# Which of the crystals that contain hydrogen reaches the target minimum direct gap

Using B3LYP in VASP, we calculate the minimum direct gap of 13 crystals that contain hydrogen one by one until one reaches 6.6 eV within 0.2 eV. A relaxation with PBEsol precedes these calculations and fixes the structures.

We start from the mean atomic mass, which the table gives for each candidate.

```
candidate	structure	mean atomic mass (u)
Zn2FeH6	Fm-3m	21.41
Sr2FeH6	Fm-3m	26.35
Ag2HIO	Pnma	71.93
Na2HIO	Pnma	37.98
MgH2	rutile	8.77
GaHO2	Pmn2_1	25.68
Cu2HIO	Pnma	54.20
ScHO2	Pmn2_1	19.49
AlHO2	Pmn2_1	15.00
K4NiPtH4	P4/mmm	41.42
Ca2FeH6	Fm-3m	15.78
Mg2FeH6	Fm-3m	12.28
RbCdH2I3O	Cc	74.57
```

Among crystals that contain hydrogen, a higher mean atomic mass mostly goes with a smaller minimum direct gap, according to earlier results. The search uses this to pick the next candidate. We begin with Cu2HIO, which gives 2.7 eV. The value falls short, so we move to MgH2, with a lower mean atomic mass of 8.77 u. It returns 6.5 eV. This crystal is the one the search looks for, so it ends here.